Which of 16 crystals of space group P1 has a volume per atom of 27.014 Å³, within 0.600 Å³? To answer this, the volume per atom is calculated with LDA in CP2K 2026.2 for one candidate after another.

Below is a table of the candidates and their known mean atomic mass.

| candidate | mean atomic mass (u) |
|---|---|
| Ga2In4As3P3 | 76 |
| Si3Ge5SnPb | 77 |
| AlGa2InSb3P | 85 |
| GaIn3Te3S | 104 |
| Mg3ZnSi2Ge2N8 | 28 |
| ZrSi3Ge5Pb | 75 |
| GaAg2BSe3S | 71 |
| Mg3Zn5Te2Se6 | 71 |
| SbAsP2 | 65 |
| TeSe5 | 87 |
| AlGa3TeSeS2 | 63 |
| ScInSiGeO7 | 34 |
| Sc2Al6Ga3InP12 | 39 |
| SnSeS | 77 |
| Ga2CuAgTe2SeS | 85 |
| AlGa3In2AsP5 | 58 |

The selection is guided by a trend seen in earlier results for crystals of space group P1: a higher mean atomic mass mostly comes with a larger volume per atom.

We start with Ga2In4As3P3, which gives 24.319 Å³. That is too low. A candidate with a higher mean atomic mass is needed, so AlGa2InSb3P (85 u) comes next and gives 27.175 Å³. This crystal meets the requirement, and the search ends here.